Setting the density of GeCl3 (R-3) by pressure

Calculations with HSE06+D3 in VASP 6.6.1 are used to locate the pressure at which the density of GeCl3 (R-3) equals 2.996 g/cm³ to within 0.040 g/cm³. Runs are available only at 0, 1, 2, 3 and 4 GPa.

A first calculation at 3 GPa yields 2.893 g/cm³.
The last result is too low. Given that pressure raises the density, the search continues with 4 GPa. The result there is 3.009 g/cm³.
The result matches the target of 2.996 g/cm³ within the tolerance, so the search stops after two runs.